We look for the share of C replaced by Sn at which the mean nearest-neighbour distance of C (diamond) reaches 2.4469 Å, within 0.0600 Å, and answer this with PBEsol calculations in the unnamed code. At present the workflow accepts just the settings 0, 12.5, 50, 87.5 and 100 %.

We start at 0 % and get 1.5388 Å. Because the first run starts at the end of the available range and falls short of the target, the search continues only on the remaining side. Setting 12.5 % follows and yields 1.7045 Å. The direction is right and the step too small. We go on to 50 % and get 2.1799 Å. Drawing a straight line through the last two results, we expect the target at about 71 %. The closest setting we can use is 87.5 %, which gives 2.4886 Å. This lies within the tolerance, and the search closes after four runs.